Among 13 crystals that contain arsenic, I look for one whose density is 4.98 g/cm³ within 0.10 g/cm³. Each candidate gets its own PBE+D3(BJ) calculation in CP2K.

I start from the known mean atomic mass of the candidates, listed here.

<table>
<tr><th>candidate</th><th>mean atomic mass (u)</th></tr>
<tr><td>SrGeAs2 (P3m1)</td><td>78</td></tr>
<tr><td>AlGa2In3As3P3 (P31m)</td><td>69</td></tr>
<tr><td>Al5AsP4 (Imm2)</td><td>33</td></tr>
<tr><td>Al5Sb4As (R3m)</td><td>70</td></tr>
<tr><td>In4SbAs3 (I-42m)</td><td>101</td></tr>
<tr><td>AlInBiAs (Pmm2)</td><td>106</td></tr>
<tr><td>MgCdGe2As4 (P222_1)</td><td>73</td></tr>
<tr><td>AlGa2As3 (P3m1)</td><td>65</td></tr>
<tr><td>GaIn2AsP2 (Imm2)</td><td>73</td></tr>
<tr><td>Al2B2AsPN2 (P-6m2)</td><td>26</td></tr>
<tr><td>AlGa2AsN2 (I-4m2)</td><td>45</td></tr>
<tr><td>In4AsP3 (Amm2)</td><td>78</td></tr>
<tr><td>GaIn4Sb3As2 (Cm)</td><td>104</td></tr>
</table>

Earlier results for crystals that contain arsenic show that those with a higher mean atomic mass mostly have a higher density. I use this to choose the next candidate.

The search begins with Al5AsP4. Its density is 2.67 g/cm³. Too low, so I move to a higher mean atomic mass and pick In4SbAs3 (101 u). The result is 5.50 g/cm³. That is too high, so I take a crystal with a lower mean atomic mass next: In4AsP3, whose mean atomic mass is 78 u. It gives 4.91 g/cm³. This is the crystal I was looking for, so the search ends here.